# Crystals of three elements with a given mean nearest-neighbour distance

Which of 16 crystals of three elements has a mean nearest-neighbour distance of 2.659 Å, within 0.050 Å? The mean nearest-neighbour distance is calculated for one candidate at a time with PBE+D3 in CP2K 2026.2. The table lists the known mean atomic mass of every candidate.

| candidate | structure | mean atomic mass (u) |
|---|---|---|
| Cu3SbP | P-6m2 | 68.7 |
| CdBi2S4 | I-42d | 94.1 |
| GaAgO2 | P6_3/mmc | 52.4 |
| AlAgTe2 | Amm2 | 97.5 |
| SiCO4 | P2_1 | 17.3 |
| CuInS2 | P3m1 | 60.6 |
| GeSn3Te8 | P2/m | 120.8 |
| HgGeO3 | R32 | 64.2 |
| MgCdCl4 | C2/m | 46.4 |
| NaBiSe2 | P4/mmm | 97.5 |
| AlBN2 | P3m1 | 16.5 |
| InBAs2 | P3m1 | 68.9 |
| AlInP2 | R3m | 50.9 |
| Sr3CdF8 | C2/m | 43.9 |
| Al6GaN7 | R3m | 23.5 |
| InBiO3 | Pnma | 74.4 |

In earlier results for crystals of three elements, those with a higher mean atomic mass mostly showed a larger mean nearest-neighbour distance. Candidates are chosen with this in mind.

Starting with GeSn3Te8, the result is 3.019 Å.

The value is too high. CdBi2S4 is calculated next, because its mean atomic mass of 94.1 u is lower. The result is 2.642 Å.

This crystal is therefore the one sought, and the search ends.